Target: a mean nearest-neighbour distance of 2.3186 Å ± 0.0400 Å, sought among 11 crystals of space group C2/m. Each candidate is a separate PBEsol calculation in SIESTA 5.4.2. The candidates and their previously known mean atomic mass are listed here.

| candidate | mean atomic mass (u) |
|---|---|
| Si | 28.09 |
| CoPd5 | 98.51 |
| In2Ge2O7 | 44.26 |
| LaTaSn2O6 | 65.33 |
| Cu3Au4PdSn4 | 129.98 |
| HgSn2Pb3Te6 | 152.10 |
| MnBiS2Cl | 72.70 |
| Na2CoSnO4 | 35.95 |
| SnPb4Te5 | 158.55 |
| Ta2Nb2CrN5 | 66.97 |
| Ca4ScNbSe8 | 66.42 |

For crystals of space group C2/m, earlier results link a higher mean atomic mass to a larger mean nearest-neighbour distance in most cases, so candidates were chosen with this in mind. A first calculation for CoPd5 returns 2.6795 Å. As the result exceeds the target, the next candidate has a lower mean atomic mass. Ca4ScNbSe8 (66.42 u) yields 2.6667 Å. With the result too high, the next choice is Si, which has a lower mean atomic mass (28.09 u). The calculation gives 2.3459 Å. This crystal meets the target within the tolerance, and the search finished after three runs.